This search uses G0W0@r2SCAN in VASP 6.6.1 to calculate the minimum direct gap of 9 crystals that contain nitrogen, one at a time, until one comes to 3.00 eV within 0.10 eV. Before these calculations, the crystal structures were relaxed with PBEsol.

Here is the mean atomic mass of every candidate, which is known beforehand.

| candidate | structure | mean atomic mass (u) |
|---|---|---|
| HfSi5N8 | I-4 | 30.8 |
| SiC2N4 | Pn-3m | 15.4 |
| Si5GeN8 | I-4 | 23.2 |
| InBN2 | P3m1 | 38.4 |
| GaBN2 | P3m1 | 27.1 |
| Si5SnN8 | I-4 | 26.5 |
| ZrSi5N8 | I-4 | 24.6 |
| AlBN2 | P3m1 | 16.5 |
| Si3Ge3N8 | R3 | 29.6 |

Earlier results for crystals that contain nitrogen show that those with a higher mean atomic mass mostly have a smaller minimum direct gap, which helps guide the choice.

The search opens with AlBN2, and the result is 6.92 eV.

That is too high, so a crystal with a higher mean atomic mass is next: HfSi5N8, whose mean atomic mass is 30.8 u. It gives 4.95 eV.

The result is above the target. Moving to a higher mean atomic mass, we try InBN2 (38.4 u), which gives 1.76 eV.

Result: no crystal found. The expected mean atomic mass is somewhere between 30.8 u and 38.4 u, going by the data so far and the rule used to pick candidates. No untried candidate lies in that interval. For reference, the closest value came from InBN2: 1.76 eV.